The question is which biaxial strain in the plane normal to [001] brings the volume per atom of BN (zinc blende) to 5.56 Å³, within 0.01 Å³. Each run uses LDA in the unnamed code. The search is limited to runs at -3, -2, -1.5, -0.5 and 0 %.

Starting at 0 % gives 5.74 Å³. Because stretching a crystal usually gives it more volume, a value that is too high points to -1.5 %. That setting gives 5.61 Å³.

A straight line through the last two runs reaches the target at about -2.08 %. The nearest available setting, -2 %, gives 5.56 Å³. That meets the target of 5.56 Å³ within tolerance. The search stops here, after three runs.